Question: which strain along [0001] under uniaxial stress gives ZnNi4 (R-3m) a volume per atom of 11.283 Å³, to within 0.007 Å³? Runs with MACE at the MACE-MPA-0 level settle it. The possible settings are -2.4, -1.6, -0.8 and 0 %, and no others.

The run at 0 % comes first and gives 11.374 Å³.

Because stretching a crystal usually gives it more volume, a result that is too high points to −0.8 %. That run gives 11.327 Å³.

From a straight line through the last two runs, the estimate is −1.55 %. The run at −1.6 %, nearest to it, gives 11.282 Å³.

The target, 11.283 Å³, is met within tolerance, and the search ends.

The table lists every run above in order.

```
strain (%)  volume per atom (Å³)
0                         11.374
−0.8                      11.327
−1.6                      11.282
```